The in-plane stress of ZnSe (zinc blende) as a function of biaxial strain in the (001) plane

We ask at which biaxial strain in the (001) plane the in-plane stress of ZnSe (zinc blende) reaches -0.677 GPa, within 0.100 GPa. Stillinger-Weber calculations in LAMMPS 22 Jul 2025 answer this. Calculations are available only at -1.5, -0.75, +0.75 and +1.5 %.

We start at +0.75 %. This gives 0.697 GPa. Because more stretching needs more tensile stress, a result that is too high points to -1.5 %. That setting gives -1.385 GPa.

A straight line through the last two points meets the target near -0.73 %. We take -0.75 %, the nearest setting, which gives -0.681 GPa. The tolerance is met, and the search ends here.